Search for a target formation energy among crystals that contain magnesium

The aim is to identify, among 13 crystals that contain magnesium, a crystal whose formation energy is -1.65 eV/atom to within 0.09 eV/atom. Candidates are calculated one after another with r2SCAN+D3(BJ)-ATM using the unnamed plane-wave code. The mean nearest-neighbour distance of each candidate is known from earlier calculations and is listed below.

| candidate | structure | mean nearest-neighbour distance (Å) |
|---|---|---|
| Mg4Se3S | Pm-3m | 2.6909 |
| Mg2Zn3CdO6 | Cm | 1.9732 |
| MgGeSb2 | I-42d | 2.6846 |
| Mg2SeS | P-4m2 | 2.4817 |
| MgSiO3 | Ibam | 1.6792 |
| Mg2Cd2HgTe5 | C2 | 2.7949 |
| MgZn3Cd2O6 | P31m | 1.9873 |
| MgZn2Si3N6 | P31m | 1.7720 |
| MgSnO2 | P4/nmm | 2.0447 |
| MgZn3Se4 | Cc | 2.4551 |
| Mg3CdTe4 | P-4m2 | 2.7898 |
| MgZn3SiSnO8 | R3m | 1.8703 |
| MgZnAl4O8 | F-43m | 1.9143 |

Earlier results for crystals that contain magnesium show that those with a larger mean nearest-neighbour distance mostly have a higher formation energy. This guides the choice of the next candidate.

For Mg2Zn3CdO6, the first crystal calculated, the formation energy is -1.96 eV/atom.

Too low, so the search moves to a larger mean nearest-neighbour distance. MgSnO2, with 2.0447 Å, gives -1.97 eV/atom.

The result for MgSnO2 moved away from the target, contrary to the rule of thumb. The mean nearest-neighbour distance therefore does not determine the outcome alone. Since the result is below target, Mg2SeS is chosen for its larger mean nearest-neighbour distance of 2.4817 Å. It gives -1.58 eV/atom.

The result is close enough to -1.65 eV/atom, so this is the crystal that was looked for. The search took three runs.